The aim was to find the pressure at which the lattice parameter c of LaYAl2O6 (I-42m) reached 7.473 Å, within 0.007 Å. Each run was a SevenNet-0 calculation in SevenNet 0.13.0. Runs were possible only at 0, 4, 8, 12 and 16 GPa.

The first run, at 0 GPa, gave 7.616 Å. The value so far was too high. Since pressure usually shortens the lattice parameters, the next run used 8 GPa, which gave 7.534 Å.

The last step went the right way but not far enough, so the next run was at 12 GPa, further on. It gave 7.496 Å. A straight line through the last two runs reached the target at about 14.4 GPa. The nearest available setting was 16 GPa, which gave 7.460 Å. Between the adjacent settings 12 GPa and 16 GPa, the result passed through 7.473 Å without either value landing within the tolerance. The recorded best was 16 GPa, with 7.460 Å. On a straight line between the two results, the target would be reached at about 14.6 GPa.